**On the biaxial strain in the (0001) plane required for a target in-plane stress in ZrHfAl4C5 (R3m)**

For ZrHfAl4C5 (R3m), the biaxial strain in the (0001) plane is sought at which the in-plane stress comes to -8.323 GPa, with a tolerance of 0.700 GPa. Each run uses r2SCAN as implemented in VASP 6.6.1. The available runs are restricted to the settings -1.5, -0.75, +0.75 and +1.5 %.

The search starts at +1.5 %, where the result is 6.941 GPa. It is known that more stretching needs more tensile stress. With the present value too high, the appropriate next setting is -0.75 %, and it gives -3.854 GPa. The last two results, joined by a straight line, reach the target at roughly -1.68 %. At -1.5 %, the nearest available setting, the result is -7.914 GPa. This meets the target within the tolerance, and the search is concluded.